The question was which of 15 crystals of space group P1 that contain phosphorus would reach a transverse speed of sound of 3.279 km/s, to within 0.060 km/s. To answer it, the transverse speed of sound was calculated for one candidate after another with GFN1-xTB, using tblite.

The mean atomic mass of each candidate was already known and is listed in the following table.

| candidate | mean atomic mass (u) |
|---|---|
| Al2GaAs2P | 50.75 |
| Al3Ga2InAs4P2 | 58.07 |
| Al2Ga4As5P | 61.54 |
| Al3Ga3As4P2 | 54.31 |
| Al6Ga4In2As3P9 | 48.91 |
| AlGa2As2P | 57.87 |
| AlGa3In2As3P3 | 65.29 |
| Al3Ga2InAs3P3 | 54.41 |
| Ga4InAs2P3 | 63.65 |
| Al6GaBP8 | 30.64 |
| Ga6In2SbAsP6 | 64.41 |
| AlGa4InAs3P3 | 61.53 |
| AlGa5As4P2 | 61.44 |
| AlGa3In2AsP5 | 57.97 |
| B4AsPN2 | 22.14 |

Earlier results showed a trend for crystals of space group P1 that contain phosphorus: those with a higher mean atomic mass mostly had a lower transverse speed of sound. This guided which candidate was tried.

The search began with Al3Ga2InAs4P2. Its transverse speed of sound came out as 2.382 km/s.

Because the result was too low, the search turned to a lower mean atomic mass. Al6Ga4In2As3P9, with a mean atomic mass of 48.91 u, gave 2.914 km/s.

The value was too low. The next candidate therefore had a lower mean atomic mass: Al6GaBP8, with 30.64 u, which gave 3.943 km/s.

In total, three runs were made. Judging from the results and the rule used for the search, the mean atomic mass of the wanted crystal was expected to lie between 30.64 u and 48.91 u. None of the remaining candidates had a mean atomic mass in this range, so the search ended there. The closest value had been 2.914 km/s, obtained for Al6Ga4In2As3P9.